For GaIn3Te3Se (Cm), the question is which strain along [010] under uniaxial stress gives a transverse strain of −0.236 %, within 0.050 %. Calculations with r2SCAN, run in VASP, are used to answer it. Calculations are available only at the following settings: -1.5, -0.75, +0.75 and +1.5 %.

A first calculation at +1.5 % yields −0.507 %.

Because a crystal that is stretched in one direction usually shrinks across it, a result that is too low tells us which side to search on. The next run uses −0.75 % and gives 0.260 %.

A linear estimate from the last two results puts the target near +0.71 %. We run the closest available setting, +0.75 %, and obtain −0.247 %.

That result is close enough to the target of −0.236 %, and no further runs are needed.